**Locating a prescribed density of states near the Fermi level among crystals that contain silver**

We seek, among 8 crystals that contain silver, one whose density of states near the Fermi level is 1.128 states/eV per atom within 0.040 states/eV per atom, calculating the density of states near the Fermi level of one candidate at a time with optB88-vdW in SIESTA. Before these calculations, the structures had been relaxed with PBE.

Known in advance, the mean atomic mass of every candidate:

```
candidate	structure	mean atomic mass (u)
AlNiAg	I4mm	65
TiAgPd2	Pmmn	92
Sr2AgAuAs2	P-6m2	105
Cu2AgAuSn2	I4mm	112
AgPt	R-3m	151
TiCo2Ag	P-6m2	68
Sr2AgAuP2	P-6m2	90
AlCo2Ag	P-6m2	63
```

Earlier results for crystals that contain silver show that those with a higher mean atomic mass mostly have a lower density of states near the Fermi level. This guides the choice among the candidates.

1. First, Sr2AgAuP2. Result: 0.027 states/eV per atom.
2. Since the last result is too low, the next candidate has a lower mean atomic mass: AlNiAg, at 65 u, giving 0.393 states/eV per atom.
3. Below the target, so the choice moves to a lower mean atomic mass. AlCo2Ag (63 u) gives 1.238 states/eV per atom.

Result: no crystal found. From the results so far and the rule that guided the search, the wanted crystal should have a mean atomic mass between 63 u and 65 u. No untried candidate lies in this interval. Closest result: AlCo2Ag, with 1.238 states/eV per atom.